I have 10 crystals of space group P4/mmm to choose from, and I want one with a volume per atom of 19.58 Å³ within 1.00 Å³. I compute the volume per atom for one candidate at a time, with PBE in VASP 6.6.1. The mean atomic mass of each candidate is already known and is listed below.

```
candidate,mean atomic mass (u)
Si5C2,23.49
Al3As,38.97
Sc2AlF3,28.98
KY3Hg,101.28
CaC,26.04
Si2Sb5Se,92.99
Sc2GeTe2,83.55
Zr2BeS4,45.67
Sr3O,69.71
InCd4O,96.74
```

Earlier results for crystals of space group P4/mmm indicate that the volume per atom tends to be larger when the mean atomic mass is higher, so I chose candidates with this in mind.

1. Starting with Sr3O, I get 35.88 Å³ for the volume per atom.
2. Above target, so the next candidate is Sc2AlF3, with a lower mean atomic mass of 28.98 u. It gives 15.63 Å³.
3. Drawing a straight line through the two latest results suggests a mean atomic mass of roughly 36.92 u. The closest remaining crystal is Al3As, at 38.97 u, which yields 20.20 Å³.

This crystal meets the target of 19.58 Å³, and I stopped the search here.